Target: band gap of BiSbSe3 (single layer) equal to 0.502 eV, tolerance 0.006 eV. Variable: strain along a shortest lattice vector under uniaxial stress. Method: PBEsol. Program: GPAW 26.7.0. Runs are available only at the following settings: -2, -1, 0, +1 and +2 %.

Run 1, at 0 %: 0.602 eV. The value is too high, and the direction of change is not yet known. A second run at −2 % gives 0.616 eV. Direction wrong. Next run on the opposite side, at +2 %: 0.502 eV. This is within the tolerance, and the search ends.